The target is an elastic constant C44 of 25 GPa, with a tolerance of 2 GPa. The candidates are 12 crystals of space group P6_3mc. The elastic constant C44 comes from PBEsol calculations in Quantum ESPRESSO, one crystal at a time.

The table lists the formation energy of each candidate, taken from earlier calculations.

| candidate | formation energy (eV/atom) |
|---|---|
| LiFeN | −0.4115 |
| LiRuN | −0.1622 |
| MgHgTe2 | −0.4597 |
| Sc2SeSO | −2.3549 |
| NaSnAs | −0.3130 |
| SiC | −0.2788 |
| VInC2 | 0.6719 |
| SnC | 0.7585 |
| TiSiC2 | −0.1056 |
| VAlC2 | 0.1638 |
| ZnHgSe2 | −0.3933 |
| TiSi2C3 | −0.1475 |

For crystals of space group P6_3mc, the formation energy and the elastic constant C44 mostly rise together. Earlier results show this. The choice of the next candidate follows it.

First candidate: VAlC2, with an elastic constant C44 of 66 GPa. Too high. MgHgTe2 is chosen next for its lower formation energy of −0.4597 eV/atom. The result is 10 GPa. A straight line through the last two results puts the target at a formation energy of about −0.2927 eV/atom. Of the candidates left, SiC comes nearest, with −0.2788 eV/atom. It gives 157 GPa. Above the target. The search turns to LiFeN, whose formation energy is −0.4115 eV/atom, a lower value. Its result is 26 GPa. This crystal is the one sought. The search ends.